The question here is at which biaxial strain in the (001) plane the mean nearest-neighbour distance of LaAs (rock salt) reaches 3.029 Å, within 0.006 Å. We answer it with PBE+D3(BJ) calculations in CP2K 2026.2. Runs can only be done at the following settings: -3.6, -2.4, -1.2 and 0 %.

Our first run is at 0 %, with a result of 3.068 Å. So far the result is too high. The physics helps here: stretching a crystal usually moves its atoms apart. Following that, we go to −2.4 %, which gives 2.994 Å.

A linear estimate based on the last two runs lands at about −1.3 %. The run at the nearest setting, −1.2 %, gives 3.031 Å. This falls inside the tolerance, so the search is finished.